This entry determines the biaxial strain in the (0001) plane at which Li2TaNbO6 (R-3) attains a band gap of 4.847 eV, within a tolerance of 0.005 eV. The calculations use HSE06@PBE and were run in GPAW. Structural relaxation preceded these calculations and was carried out with PBEsol. Only the settings -1, 0, +1 and +2 % are accessible to calculation.

The search begins at 0 %, where the value obtained is 4.817 eV.

The value falls short of the target. One run alone does not indicate the direction of change, so a further run follows at -1 %, giving 4.844 eV.

This result agrees with the target of 4.847 eV within the tolerance, and the search ends after two runs.